## The Young's modulus of crystals of four elements: looking for a match

We search 13 crystals of four elements for a Young's modulus of 56.6 GPa, allowing 4.0 GPa either way. One candidate at a time, the Young's modulus is calculated with MACE-MPA-0 in MACE.

Earlier calculations provide the volume per atom of every candidate, as listed here.

| candidate | structure | volume per atom (Å³) |
|---|---|---|
| Mg6Al3GaO12 | Cm | 11.1 |
| NaLiLu2O4 | I-4m2 | 12.5 |
| YSc2AlO6 | P-6m2 | 12.6 |
| Ga2InB2Sb5 | R3m | 26.1 |
| Ga3InSb3P | Cm | 29.0 |
| Al3NiCuRh | Amm2 | 13.3 |
| AlGa4BSb6 | Cm | 27.7 |
| YScC3N6 | Cm | 12.2 |
| YPbPTe | P4/mmm | 28.9 |
| CuAgIrMo | P3m1 | 15.2 |
| Eu3LuCd2Hg2 | P-4m2 | 28.8 |
| CdHgC2O6 | R-3 | 12.5 |
| Cs4VBiCl12 | R-3m | 36.1 |

Earlier results for crystals of four elements show that those with a larger volume per atom mostly have a lower Young's modulus. We use this to guide the choice among the candidates.

We begin with YScC3N6, which gives 111.6 GPa.

The value lies above the target, so we turn to Ga2InB2Sb5, whose volume per atom of 26.1 Å³ is larger. It comes out at 59.1 GPa.

This is the crystal that meets the target, found after two runs.